The minimum direct gap of La2SeCl2F2 (R-3m) is to reach 4.558 eV, within 0.004 eV, by a suitable choice of strain along [1-100] under uniaxial stress. Calculations with DD-r2SCANH+SOC in the unnamed code find it. All crystal structures had first been relaxed with r2SCAN+D3(BJ). Only the settings -2.4, -1.2, 0, +1.2 and +2.4 % can be used for runs.

A first run at +1.2 % yields 4.548 eV. This is too low, and one run cannot show which way to go, so a second run is made at -1.2 %. It gives 4.510 eV. Moving this way made things worse. A run at +2.4 %, on the other side, gives 4.558 eV. The result meets the target 4.558 eV within the tolerance, so no further run is needed.